Search among crystals that contain sulfur for a given minimum direct gap

The question is which of 12 crystals that contain sulfur has a minimum direct gap of 0.545 eV, within 0.080 eV. The minimum direct gap is calculated with rev-vdW-DF2 in CP2K, one candidate after the other.

Earlier calculations provide the formation energy for all candidates, as listed here.

```
candidate             formation energy (eV/atom)
Zn3Cd2SeS4 (R3m)                           -0.78
InS (P6_3/mmc)                             -0.62
Cd3TeSeS (Imm2)                            -0.52
Mo2SeS3 (Pmm2)                             -0.94
ZrPtSe2S2 (P2/m)                           -0.95
LiBS2 (I-42d)                              -0.93
LiGaSeS (I2_12_12_1)                       -1.02
WSeS (Pm)                                  -0.77
PtSn2Se2S4 (P-3m1)                         -0.38
MoS2 (R3m)                                 -1.06
WMoTe3S (P3m1)                             -0.30
LiGaS2 (I-42d)                             -1.15
```

In earlier results for crystals that contain sulfur, the formation energy and the minimum direct gap mostly move in opposite directions. A higher formation energy points to a smaller minimum direct gap. This guides the search.

Candidate 1 is WSeS, with a result of 1.171 eV.

Too high. We pick a candidate with a higher formation energy, Cd3TeSeS (-0.52 eV/atom). The result is 0.310 eV.

The last two results give a linear estimate: a formation energy of about -0.59 eV/atom. Of the candidates left, InS is closest, at -0.62 eV/atom. It gives 0.547 eV.

This is the crystal the search looked for.